The electron affinity of HgI2 (P4_2/nmc) as a function of the number of layers

At which number of layers does the electron affinity of HgI2 (P4_2/nmc) reach 4.66 eV, within 0.02 eV? We answer this with a series of r2SCAN+D4 calculations in VASP. Before these calculations, the structures had been relaxed with r2SCAN+D3(BJ). Runs were possible at 1, 2, 3 and 5 layers and at no other settings, which limits the question to these points.

We begin at 2 layers, which yields 4.46 eV. Since the value is too low and one point gives no direction, we try 1 layer next, which yields 4.19 eV.

The last step went the wrong way, so the next run is at 3 layers, on the other side. It gives 4.56 eV. The last step went the right way but not far enough, so the next run is at 5 layers, further on. It gives 4.65 eV. The result falls within the tolerance, which ends the search after four runs.